Calculations with VASP, using PBEsol, are performed candidate by candidate in order to find which of 14 crystals that contain zinc has an elastic constant C11 of 432.77 GPa, within 7.00 GPa. From earlier work, the formation energy is available for each of the candidates, and is collected in the following table.

```
candidate	formation energy (eV/atom)
MgZn2Te3 (I-4m2)	-0.5258
MgZnS2 (R3m)	-1.0953
ZnAg (Fd-3m)	-0.0031
K4ZnAs2 (R-3m)	-0.4195
ZnCdHgSe3 (P3m1)	-0.4479
ZnCoTe2 (P-3m1)	-0.0830
MgZnSi2O6 (R3)	-2.5795
Zn3SeS2 (I-4m2)	-0.7571
MgZn3Se4 (P3m1)	-0.7896
MgZn4CdO6 (P3m1)	-1.5917
HfZn (CsCl type)	-0.2175
LaZnPd2 (P6_3/mmc)	-0.7203
Sr2ZnTeO6 (Fm-3m)	-2.1048
Zn3PbTe4 (P-43m)	-0.2353
```

In earlier results for crystals that contain zinc, the formation energies and elastic constants C11 have mostly moved in opposite directions, a higher formation energy usually meaning a lower elastic constant C11. The selection follows this pattern. The first candidate is MgZnS2, whose elastic constant C11 comes out at 107.12 GPa. The next candidate, MgZnSi2O6, has a lower formation energy, namely −2.5795 eV/atom, since the last result was too low. Its value is 434.55 GPa. The target of 432.77 GPa is matched to within the tolerance, and the search among the crystals stops here.